### Screening crystals of space group I-42d by Debye temperature

The aim is to find, among 13 crystals of space group I-42d, a crystal whose Debye temperature is 339.1 K within 8.0 K. We calculate one candidate after another, using r2SCAN in GPAW. The table below gives the volume per atom for each candidate, as obtained in earlier calculations.

```
candidate	volume per atom (Å³)
MgSiP2	20.9
InAgS2	24.6
NaAlTe2	33.8
GaCuS2	18.8
AlAuTe2	30.0
Ga2GeS	22.2
ZnCdSe2	25.5
GeS2	24.2
ZnSiAs2	21.5
Ga2SiSe	23.3
ZnSnAs2	25.2
GaInAs2	25.5
SiSe2	26.3
```

Previous results for crystals of space group I-42d point to a simple trend, in which those with a larger volume per atom mostly have a lower Debye temperature. The choice of candidates follows this trend.

1. AlAuTe2 goes first, with a Debye temperature of 190.5 K.
2. To bring the result up, we choose GeS2, whose volume per atom is smaller at 24.2 Å³. The calculation gives 259.3 K.
3. That is too low, so next comes a crystal with a smaller volume per atom: ZnSiAs2, whose volume per atom is 21.5 Å³. It gives 383.9 K.
4. Drawing a straight line through the last two points, we expect the target at a volume per atom of roughly 22.5 Å³. Ga2GeS, with 22.2 Å³, is nearest among those left. Its result is 340.2 K.

Its value matches the target of 339.1 K within the tolerance, so this is the crystal the search was meant to find.